We want to find, among 12 titanium vacancies, one with a defect formation energy of 2.6 eV give or take 0.1 eV. Each candidate is calculated in turn using VASP with PBEsol. From earlier calculations, the outward shift of the neighbours of every candidate is already known:

| candidate | crystal structure | defect | mean outward shift of neighbours (Å) |
|---|---|---|---|
| ZrTi3P2Te4 | – | Ti vacancy (site 2 of 3), sheet, cell of 19 atoms | 0.063 |
| HfTi2CN2 | P3m1 | Ti vacancy (next to 6 N), +2.4% biaxial strain in the (0001) plane, cell of 23 atoms | 0.103 |
| Ti2TaNbSi4 | Pmmm | Ti vacancy (next to 8 Si and 4 Ta), cell of 31 atoms | -0.087 |
| ZrTi4N5 | C2/m | Ti vacancy (site 2 of 2), cell of 29 atoms | 0.087 |
| TiTaSi4 | Amm2 | Ti vacancy, cell of 29 atoms | -0.106 |
| Ti4As3 | I-43d | Ti vacancy, cell of 27 atoms | -0.029 |
| ZrTiCN | P4/mmm | Ti vacancy, cell of 31 atoms | 0.174 |
| HfTiNb2N4 | Pmm2 | Ti vacancy, cell of 31 atoms | 0.087 |
| Ti3MoSi4 | Pm | Ti vacancy (site 1 of 3), cell of 31 atoms | -0.140 |
| BaTi2PbO6 | P4mm | Ti vacancy, cell of 29 atoms | 0.244 |
| TiNi4Mo | F-43m | Ti vacancy, cell of 23 atoms | -0.038 |
| TiNiSn | half-Heusler | Ti vacancy, cell of 23 atoms | 0.053 |

Among titanium vacancies, a larger outward shift of the neighbours has mostly gone with a higher defect formation energy in earlier results, and the search uses this to choose candidates.

To begin, we calculate the Ti vacancy in BaTi2PbO6 and obtain 12.6 eV. We need to come down, so we try the Ti vacancy in Ti3MoSi4, whose outward shift of the neighbours of -0.140 Å is smaller. The calculation gives 2.7 eV. This is the crystal we were looking for, and the search ends here.